The task is to determine the biaxial strain in the (001) plane that brings the mean nearest-neighbour distance of AlAs (zinc blende) to 2.449 Å ± 0.002 Å, by calculations with r2SCAN in GPAW. Runs can be performed at -4.5, -3, -1.5 and 0 % and at no other settings.

The search begins at 0 %, which gives 2.461 Å. The current result is too high, and stretching a crystal usually moves its atoms apart. This points to −3 % as the next setting. The run there gives 2.435 Å.

The last two runs, joined by a straight line, meet the target near −1.4 %. Of the available settings, −1.5 % is closest. It gives 2.448 Å. The search ends here, after three runs. The result is within the tolerance.